**Screening crystals that contain silicon for a target minimum direct gap**

Calculations with PBE0@PBE in GPAW are made one candidate at a time to find which of 11 crystals that contain silicon has a minimum direct gap of 3.25 eV, within 0.20 eV. All structures were relaxed with PBEsol before these calculations.

The mean atomic mass of each candidate is already known and is listed below.

```
candidate         mean atomic mass (u)
Ga4SiO8 (C2/m)                      33
Si5GeN8 (I-4)                       23
SiGe (I-4m2)                        50
ZrSi4C5 (P3m1)                      26
HfSi2SnO8 (P3m1)                    40
SiGeO4 (P321)                       27
YTaSi2O8 (I-4m2)                    38
ZnSiO3 (Ibam)                       28
SrGaSiH (P3m1)                      47
Sr2Si (Pnma)                        68
SiGeO4 (F-43m)                      27
```

In earlier results for crystals that contain silicon, the minimum direct gap is mostly smaller when the mean atomic mass is higher. This relation is used to select the next candidate. First, SiGe is calculated. Its minimum direct gap is 1.69 eV. Too low. Moving to a lower mean atomic mass, the next candidate is HfSi2SnO8 (40 u), with a result of 5.57 eV. The linear estimate from the last two results is a mean atomic mass of about 46 u. SrGaSiH, with 47 u, is the nearest remaining candidate. Its result is 2.33 eV. The search ends without a match. From the results so far and the rule that guided the search, the wanted crystal should have a mean atomic mass between 40 u and 47 u, but none of the untried candidates lies in that interval. The closest result was that of SrGaSiH, at 2.33 eV.